**Which biaxial strain in the (100) plane brings WMoSeS3 (Cm) to the wanted volume per atom?**

At which biaxial strain in the (100) plane does the volume per atom of WMoSeS3 (Cm) come to 18.36 Å³, within 0.03 Å³? We run r2SCAN+D3(BJ) calculations in VASP to find out. We restrict the search to -0.75, 0, +0.75 and +1.5 %, since the setup allows runs at these settings only.

Our first run uses +0.75 % and returns 18.77 Å³. The result so far is too high. Since stretching a crystal usually gives it more volume, the search moves to 0 %, which gives 18.57 Å³. The last two runs define a straight line that meets the target at roughly -0.79 %. We take -0.75 %, the nearest available setting, and obtain 18.37 Å³. This falls within the tolerance, which completes the search in three runs.